## Which value of the strain along [001] under uniaxial stress gives Sr2TiBr2N2 (I4/mmm) the required transverse strain

Here is a search problem. For Sr2TiBr2N2 (I4/mmm), at which strain along [001] under uniaxial stress does the transverse strain come to −0.100 % within 0.010 %? The runs use PBEsol in GPAW. The available settings are limited to -1.6, -0.8, +0.8 and +1.6 %.

The first run, at −0.8 %, gives 0.056 %.

So far the result is too high. Here it helps that a crystal that is stretched in one direction usually shrinks across it. Following that, we move to +1.6 %, which gives −0.095 %.

That is close enough to the target of −0.100 %, and we can stop.